The share of In replaced by Pb that gives InO (I4/mmm) a chosen lattice parameter a

At which share of In replaced by Pb does the lattice parameter a of InO (I4/mmm) reach 3.9249 Å? A deviation of 0.0040 Å is allowed. The runs use r2SCAN in the unnamed code. The settings at which a calculation may be performed are restricted to 0, 5.56, 10 and 25 %.

The search begins at 0 %. There the value is 3.9144 Å. The first value was too low. It came from a setting at the end of the range. Every other setting lies on the same side. We try 10 % and get 3.9387 Å. A linear estimate puts the target near 4.3 %. The nearest setting available is 5.56 %. There the result is 3.9339 Å. Here the search stops without success. The results for 0 % and 5.56 % lie on either side of 3.9249 Å. No setting sits between these two. Neither result falls within the tolerance. Of the two, 5.56 % is closer, giving 3.9339 Å. A linear estimate places the target near 3.0 %.